Problem: at which biaxial strain in the (100) plane does the volume per atom of Al3Ga2P4N (Cm) reach 17.776 Å³, within 0.020 Å³? We answer this with PET-OMAD-S calculations in UPET. Calculations are available only at the following settings: -1.5, -1, -0.5 and 0 %.

The first run, at 0 %, gives 17.882 Å³. Recall that stretching a crystal usually gives it more volume. The value so far being too high, the next run takes −1 %, and the result is 17.653 Å³. Drawing a straight line through the last two points gives an estimate of about −0.46 %. We run the nearest setting, −0.5 %, and get 17.764 Å³. That value lies close enough to the target of 17.776 Å³, and the search stops after three runs.